## Finding the biaxial strain in the (001) plane that gives InFe2AgTe4 (I-42m) a target in-plane stress

At which biaxial strain in the (001) plane does the in-plane stress of InFe2AgTe4 (I-42m) reach -0.3 GPa, within 0.1 GPa? I answer this with PBEsol calculations in VASP. My calculations cover -1.5, -0.75, +0.75 and +1.5 % and nothing else.

I start at +0.75 %, which gives 0.3 GPa. Because more stretching needs more tensile stress and the current value is too high, the next setting to try is -0.75 %. It gives -0.3 GPa. With this, the search is done. The result is within the tolerance, and it took two runs.